### InAlSb2 (P-4m2): reaching a target maximum zone-centre phonon frequency without LO shift by varying the biaxial strain in the (001) plane

Our aim is a maximum zone-centre phonon frequency without LO shift of 314.0 cm⁻¹ for InAlSb2 (P-4m2), within 0.8 cm⁻¹, by choosing the biaxial strain in the (001) plane. We find the right setting through PBEsol calculations done with VASP. We are restricted here to a fixed set of settings, namely -2.25, -1.5, -0.75 and 0 %.

We begin at -0.75 %, which gives 311.5 cm⁻¹. We are too low so far, but one point alone does not show the direction. A run at -2.25 % gives 319.1 cm⁻¹. Fitting a straight line to the last two points, we expect the target at roughly -1.24 %. The closest available choice, -1.5 %, yields 315.3 cm⁻¹. The search ends without a matching setting. The settings -1.5 % and -0.75 % are neighbours, and the target of 314.0 cm⁻¹ lies between their results, but neither result falls within the tolerance. The closer of the two is -1.5 %, with 315.3 cm⁻¹. A straight line between the two results would reach the target at about -1.24 %.